### Finding the thickness of a film with (11-20) faces that gives HfTiN2 (P-6m2) its desired mean nearest-neighbour distance

The aim here is to find the thickness of a film with (11-20) faces at which HfTiN2 (P-6m2) attains a mean nearest-neighbour distance of 2.042 Å, to within 0.004 Å. The answer comes from calculations with PBE, run in VASP. Calculations are available only at the following settings: 4.6, 6.1, 7.6 and 9.2 Å.

The search begins at 9.2 Å, where the result is 2.095 Å.
Since the first run already used an extreme setting and its result came out too high, there was no choice about the direction of the next step. That step was 6.1 Å, with a result of 2.045 Å.
That meets the target: at 6.1 Å, the value is 2.045 Å, and the search ends after two runs.